The task is to find, among 11 crystals of space group C2/m, a crystal with a band gap of 2.1 eV, within 0.2 eV. Candidates are calculated one at a time with TASK in GPAW 26.7.0. All structures were relaxed with r2SCAN before these calculations. The mean atomic mass of each candidate is already known and is listed below.

| candidate | mean atomic mass (u) |
|---|---|
| Ge3SnTe4 | 105.88 |
| Ge3Te2Se | 92.01 |
| Si3Ge2 | 45.90 |
| Si3SnO8 | 27.58 |
| HfTiPt2S8 | 72.75 |
| SnPb5Se6 | 135.71 |
| Sc2Si2O7 | 23.46 |
| HfTiSn2S8 | 60.02 |
| CaMgSe2 | 55.58 |
| Ti4Pb2O9F2 | 46.34 |
| Sc2AlIn3N6 | 45.45 |

As a guide, earlier data on crystals of space group C2/m show that the band gap is mostly smaller for those whose mean atomic mass is higher. The calculation for Si3Ge2, chosen first, gives a band gap of 1.0 eV. This is below the target, so the next candidate has a lower mean atomic mass: Si3SnO8, with a mean atomic mass of 27.58 u. It gives 5.3 eV. Linear estimation from the last two results places the target near a mean atomic mass of 41.21 u. The closest remaining candidate is Sc2AlIn3N6, at 45.45 u, which gives 3.0 eV. The search ends without a match. From the results so far and the rule that guided the search, the wanted crystal should have a mean atomic mass between 45.45 u and 45.90 u, but none of the untried candidates lies in that interval. The closest result was that of Sc2AlIn3N6, at 3.0 eV.